Calculations with PET-OMat-S in UPET 0.3.1 were performed for one candidate at a time, in order to identify among 11 crystals that contain carbon one whose transverse speed of sound is 5.29 km/s, within 0.10 km/s. The mean atomic mass of each candidate is already known and is listed below.

| candidate | structure | mean atomic mass (u) |
|---|---|---|
| Ta2NbC3 | Cmmm | 82 |
| Ti3CN2 | Cmcm | 31 |
| Hf3TaC4 | R-3m | 96 |
| Zr2HfCN2 | P-3m1 | 67 |
| Hf4PtSnC4 | P3m1 | 108 |
| HfNbC2 | P4/mmm | 74 |
| Hf3NbC4 | R-3m | 85 |
| HfTi6C7 | R-3m | 39 |
| TaNb4C5 | P-6m2 | 61 |
| Hf2Ta3CN4 | Cm | 97 |
| Si4SnC5 | Cm | 29 |

Earlier results for crystals that contain carbon show that those with a higher mean atomic mass mostly have a lower transverse speed of sound. This relation was used to guide the choice of candidates.

A value of 4.06 km/s was obtained for the first candidate, Zr2HfCN2. Too low a result led to the choice of a crystal with a lower mean atomic mass, namely HfTi6C7 (39 u), which yielded 5.10 km/s. A straight line through the last two results places the target at a mean atomic mass of about 34 u. Of the remaining candidates, Ti3CN2 comes nearest (31 u), and it gave 5.90 km/s. The search was concluded without a match. On the basis of the results obtained and the rule by which the search was guided, the sought crystal would be expected to have a mean atomic mass between 31 u and 39 u, but none of the remaining untried candidates falls in that range. The closest value found was that of HfTi6C7, at 5.10 km/s.